# Selection of a crystal with a given effective hole mass from a set of crystals that contain tellurium

Among 9 crystals that contain tellurium, the one with an effective hole mass of 0.19 mₑ, within 0.01 mₑ, is sought. The effective hole mass is calculated for one candidate at a time with PBE in CP2K.

Values of band gap from earlier calculations are given below for all candidates.

<table>
<tr><th>candidate</th><th>structure</th><th>band gap (eV)</th></tr>
<tr><td>Cd5Te4Se</td><td>R3m</td><td>0.3</td></tr>
<tr><td>MgPb4Te2Se3</td><td>Cm</td><td>0.7</td></tr>
<tr><td>ScBiSb2Te4Se2</td><td>Pm</td><td>0.7</td></tr>
<tr><td>Ba2TeO</td><td>R-3m</td><td>1.1</td></tr>
<tr><td>Sc2GeTe2S2</td><td>Imm2</td><td>0.3</td></tr>
<tr><td>Mg4Te2SeS</td><td>P4/mmm</td><td>0.8</td></tr>
<tr><td>Y2TeS2</td><td>I4_1md</td><td>1.7</td></tr>
<tr><td>Mg2Zn5CdTe8</td><td>R3m</td><td>0.9</td></tr>
<tr><td>CdPbTeSe</td><td>P3m1</td><td>0.7</td></tr>
</table>

Earlier results for crystals that contain tellurium show that those with a larger band gap mostly have a larger effective hole mass. This was used to guide the choice of candidates.

The search is started with Ba2TeO, which gives 0.47 mₑ.

This result is too high, so a crystal with a smaller band gap is taken next: Mg4Te2SeS, with a band gap of 0.8 eV. It gives 0.50 mₑ.

Against the expected tendency, Mg4Te2SeS gives a value further from the target, so the band gap cannot be the sole criterion. Further calculations are performed. Since the value is too high, the search moves to a smaller band gap. For Cd5Te4Se, with 0.3 eV, 0.12 mₑ is obtained.

This result is too low, so a crystal with a larger band gap is taken next: MgPb4Te2Se3, with a band gap of 0.7 eV. It gives 0.18 mₑ.

This crystal is thus the one sought, and no further candidates were calculated. In total, four runs were made.